To establish the strain along [001] under uniaxial stress that gives Mn2TeSe (P4/mmm) a band gap of 1.216 eV, within 0.010 eV, a series of HSE06 calculations is run in VASP 6.6.1. All calculations used structures that had previously been relaxed with r2SCAN. Calculations are available only at -3, -1.5, 0, +1.5 and +3 %.

The search begins at +1.5 %, where the result is 1.161 eV. The value is lower than the target. To establish which way to proceed, a second calculation is performed at +3 %, which yields 1.113 eV. A straight line through the last two runs reaches the target at about −0.2 %. The nearest available setting lies at 0 %, where the result is 1.214 eV. This is within the tolerance of the target, and the search ends here.